# Which of the crystals of space group R-3 has the wanted band gap

This search goes through 11 crystals of space group R-3 to find one with a band gap of 3.38 eV within 0.10 eV. Candidates are calculated one by one using HSEsol in VASP 6.6.1. The geometries come from an earlier relaxation with PBEsol. We already know the mean atomic mass of all candidates. Here it is:

```
candidate  mean atomic mass (u)
Sc2SnPbO6                    51
Li8HfO6                      22
CdSnO3                       56
BaTiB2O6                     30
LuGaO3                       59
AlInO3                       38
La2SnPbO6                    70
GaInO3                       47
In6MoO12                     51
AlFeBi2O6                    60
AlGaO3                       29
```

We can use a trend from earlier results here. For crystals of space group R-3, those with a higher mean atomic mass mostly have a smaller band gap.

First we calculate AlInO3 and get 4.20 eV. The value is above the target, so we go to a higher mean atomic mass. GaInO3, with 47 u, gives 3.32 eV. This crystal meets the target of 3.38 eV within the tolerance, so we stop after two runs.